### Crystals that contain barium: which one has the wanted Debye temperature

Among 17 crystals that contain barium, one with a Debye temperature of 188.64 K is sought, within 10.00 K. The candidates are calculated one by one with PBEsol in VASP. For reference, the table gives the mean nearest-neighbour distance of all candidates. The numbers are from earlier calculations.

\begin{tabular}{lrr}
\hline
candidate & structure & mean nearest-neighbour distance (Å) \\
\hline
BaTe & rock salt & 3.484 \\
BaLiTeF & P4/nmm & 2.705 \\
BaTi2PbO6 & Fm-3m & 2.140 \\
Ba2HfTiO6 & P4/mmm & 2.176 \\
Ba2SrAl3Si3H3 & R3 & 2.131 \\
Ba2ZrTaO6 & Fm-3m & 2.212 \\
Ba2TiPbO6 & Fm-3m & 2.175 \\
BaMg2As2 & P-3m1 & 2.822 \\
BaSrZr2O6 & Amm2 & 2.212 \\
BaAg2Se2 & I4/mmm & 2.861 \\
BaLiAs & P6\_3/mmc & 2.908 \\
BaCl2 & Pnma & 3.079 \\
BaTiTe3 & P3m1 & 2.930 \\
Ba2CuBrO2 & R-3m & 2.324 \\
Ba2Mg4Sb3As & Cm & 2.919 \\
Ba6GeSnO2 & Fm-3m & 2.896 \\
BaWO4 & I4\_1/a & 1.948 \\
\hline
\end{tabular}

Earlier results for crystals that contain barium show a trend. Those with a larger mean nearest-neighbour distance mostly have a lower Debye temperature. This trend guides the choice of candidates. For BaLiAs, the first candidate, the Debye temperature is 277.51 K. The result is above the target. The next candidate should have a larger mean nearest-neighbour distance. That is BaCl2, at 3.079 Å, which gives 192.45 K. The search is complete after two runs. This crystal meets the target.